Task for Mg2SiGeO6 (Cc): tune the strain along [001] under uniaxial stress until the mean nearest-neighbour distance hits 1.754 Å, within 0.001 Å. All runs use PBEsol in VASP 6.6.1. The setup allows runs at -2.4, -1.2, 0, +1.2 and +2.4 % and at no other settings.

We begin with 0 %, which yields 1.752 Å. So far the value is too low, and stretching a crystal usually moves its atoms apart. This points to +1.2 % as the next setting. It gives 1.754 Å. That is within the tolerance. The search takes two runs in total.